**VGaGeC (P3m1): pressure required for a given mean nearest-neighbour distance**

The aim was to find the pressure at which the mean nearest-neighbour distance of VGaGeC (P3m1) reached 2.1105 Å, within 0.0010 Å. This was determined by calculations with PET-OMat-S in UPET. The available settings were limited to 0, 1.5, 3 and 4.5 GPa, and no runs were made at other values.

A first calculation at 0 GPa yielded 2.1220 Å. The value so far was too high. Since pressure usually brings the atoms closer together, the next run used 1.5 GPa, which gave 2.1103 Å. This was within the tolerance, and the search ended. Interpolation between the runs placed the exact value of 2.1105 Å at roughly 1.47 GPa.